Finding the number of layers that gives GaSe (P6_3mc) a chosen ionisation energy

The aim is to find the number of layers that brings the ionisation energy of GaSe (P6_3mc) to 5.65 eV, to within 0.03 eV. Calculations use rev-vdW-DF2 in VASP. The available settings are 1, 2, 3 and 4 layers, and runs are limited to these.

Starting at 1 layer, the calculation yields 6.02 eV.

Since the opening run used a limiting setting and its value was too high, only one side is left to try. Running 3 layers next gives 5.50 eV.

Next comes 2 layers, between 1 layer and 3 layers, where the target lies. It gives 5.67 eV.

That is close enough to the target of 5.65 eV, and the search stops here.